Which pressure brings the minimum optical phonon frequency of LuAuSn (half-Heusler) to 136.52 cm⁻¹, within 0.60 cm⁻¹, was established by successive PBEsol calculations with SIESTA 5.4.2. Only the settings 0, 1, 2 and 3 GPa can be examined, as the runs are restricted to these values.

The first calculation, at 0 GPa, gives 132.33 cm⁻¹. With the first run placed at one end of the range of settings and its result too low, the remaining candidates all lay on one side, and the following run, at 2 GPa, gave 140.91 cm⁻¹. The straight line connecting the two latest results crosses the target at about 1.0 GPa, and the nearest available choice, 1 GPa, gives 136.43 cm⁻¹. This lies within the tolerance, and the search ended there.